We look for a crystal among 8 crystals that contain iron whose transverse speed of sound is 2.04 km/s, to within 0.05 km/s. Each candidate is calculated separately with MACE-MPA-0, using MACE.

We begin from values obtained in earlier calculations. The volume per atom of each candidate is shown below.

```
candidate	structure	volume per atom (Å³)
FeNiSb	P-62m	15.249
MgHf2CdFe4Re4	P1	15.570
Al4FeHgSe8	F-43m	22.581
Mn2FeSb	F-43m	13.574
MnFe2Ni3	P2/m	11.546
Fe3CoNi8	Pmmm	11.183
MnFe2Pd	P-6m2	12.492
ZrFeH2	Cmmm	9.034
```

Earlier results for crystals that contain iron show that those with a larger volume per atom mostly have a lower transverse speed of sound. This guides the choice of the next candidate.

For MnFe2Pd, the first candidate, the transverse speed of sound is 2.30 km/s.

The result is above the target. We therefore choose a candidate with a larger volume per atom, namely Mn2FeSb (13.574 Å³), and obtain 2.56 km/s.

The result for Mn2FeSb moved away from the target, against the rule of thumb. So the volume per atom is not all that counts. We continue the search. We are above the target and go to a larger volume per atom: the calculation for MgHf2CdFe4Re4, with a volume per atom of 15.570 Å³, yields 2.27 km/s.

The value exceeds the target. A candidate with a larger volume per atom is Al4FeHgSe8 (22.581 Å³), and its result is 2.06 km/s.

That meets the target of 2.04 km/s, so the search stops with this crystal.